Adjusting the thickness of a film with (001) faces to set the surface energy of CoTe2 (Pnnm)

To determine at which thickness of a film with (001) faces the surface energy of CoTe2 (Pnnm) comes to 0.428 J/m² (within 0.008 J/m²), we performed a series of MACE-MPA-0 calculations with MACE. Runs can be carried out only at 3.9, 5.9, 7.8 and 9.8 Å, with no intermediate settings.

A first calculation at 5.9 Å gives a value of 0.579 J/m². The result lies above the target. Because the direction of change is not yet known, a second run at 7.8 Å was performed, which gives 0.592 J/m². The value moved away from the target. Going in the opposite direction, to 3.9 Å, gives 0.431 J/m². Since this is within the tolerance, the search is complete after three runs.